## CoCu2Sn (Heusler): finding the pressure that gives a target Fermi velocity

To find the pressure at which CoCu2Sn (Heusler) has a Fermi velocity of 4.087 ×10⁵ m/s, within 0.030 ×10⁵ m/s, a series of PBEsol calculations was run in GPAW. The calculations start from structures that had previously been relaxed with r2SCAN. Only the settings 0, 2, 4 and 8 GPa were available for the runs.

A first calculation at 0 GPa returns 3.603 ×10⁵ m/s. The opening run sat at one end of the available settings, and the value it produced was too low. The remaining candidates all lie on one side, so 4 GPa comes next. Its result is 3.898 ×10⁵ m/s.

A straight line through the last two runs reaches the target at about 6.6 GPa. The nearest available setting is 8 GPa, which gives 4.107 ×10⁵ m/s. Since this falls within the tolerance, the search is finished.